Which of 10 films with (010) faces has an electron affinity of 3.731 eV, within 0.090 eV? To answer this, the electron affinity is computed with PBE, using Quantum ESPRESSO, for one candidate at a time. The table below lists the band gap of each candidate, taken from earlier calculations.

\begin{tabular}{lrrr}
\hline
candidate & crystal structure & film & band gap (eV) \\
\hline
Si2GeC5(010) & Cm & 6.0 Å & 0.4 \\
Li2ZrO3(010) & C2/c & 13.6 Å & 2.9 \\
Sc4AlInN6(010) & Cmmm & 13.4 Å & 0.4 \\
ZnCdO2(010) & Pmc2\_1 & 18.2 Å & 0.3 \\
AlGaSbAs(010) & Cm & 4.2 Å & 1.6 \\
La2ScInO6(010) & P2\_1/c & 8.6 Å & 2.6 \\
Si2GeSn3(010) & Imm2 & 4.3 Å, H-capped & 0.6 \\
YSc2AlN4(010) & C2/m & 4.8 Å & 0.5 \\
HfO2(010) & Pca2\_1 & 15.2 Å & 3.6 \\
ScHO2(010) & Pnma & 4.9 Å & 3.3 \\
\hline
\end{tabular}

For films with (010) faces, earlier results show a general trend: where the band gap is larger, the electron affinity is mostly smaller. This trend guides the choice.

The search begins with La2ScInO6(010), and the calculation gives 2.831 eV.

This is too low, so the next candidate should have a smaller band gap: AlGaSbAs(010), with 1.6 eV. It gives 3.707 eV.

This crystal meets the target of 3.731 eV within the tolerance, and the search ends after two runs.